The aim is a mean nearest-neighbour distance of 2.7710 Å for AgPt3 (Cu3Au type), with a tolerance of 0.0020 Å. The required biaxial strain in the (110) plane is located by a series of PBEsol calculations in the unnamed plane-wave code. The settings considered here are restricted to 0, +0.5, +1 and +1.5 %.

The search is begun at 0 %, where 2.7857 Å is found.

Since the result at the outermost setting already exceeded the target, only settings on one side were left. The calculation was then repeated with +1 %, which gave 2.7596 Å.

A linear estimate from the last two runs places the target near +0.56 %. The closest setting available is +0.5 %, and it yields 2.7720 Å.

The result is therefore sufficiently close to the target of 2.7710 Å, and no further runs were needed.